This search asks which biaxial strain in the (010) plane gives Hf2Ti3N5 (Immm) a mean nearest-neighbour distance of 2.1496 Å, to within 0.0008 Å. Each step is a PBEsol calculation in VASP 6.6.1. We can compute the crystal only at -1.5, 0, +1.5 and +3 %.

The search opens at 0 % with a result of 2.1356 Å. The value so far is too low. Since stretching a crystal usually moves its atoms apart, the next run moves to +1.5 %, which gives 2.1498 Å. The value falls inside the tolerance around the target, which ends the search after two runs.